**VS2 (single layer): adjusting biaxial strain in its plane to obtain a required mean nearest-neighbour distance**

For VS2 (single layer), the question is which biaxial strain in its plane yields a mean nearest-neighbour distance of 2.349 Å, within 0.002 Å. The answer is sought through MACE-MPA-0 calculations performed with MACE. Results can be obtained at -2.4, -1.2, 0, +1.2 and +2.4 %. Intermediate or additional settings are not available.

The run at 0 % returns 2.358 Å. At this stage the result is too high. It is known that stretching a crystal usually moves its atoms apart. The search therefore moves to -2.4 %, where the value is 2.342 Å. From the last two runs, a linear estimate puts the target at approximately -1.3 %. The nearest setting that can be used is -1.2 %, which gives 2.350 Å. With this result inside the tolerance, the search stops.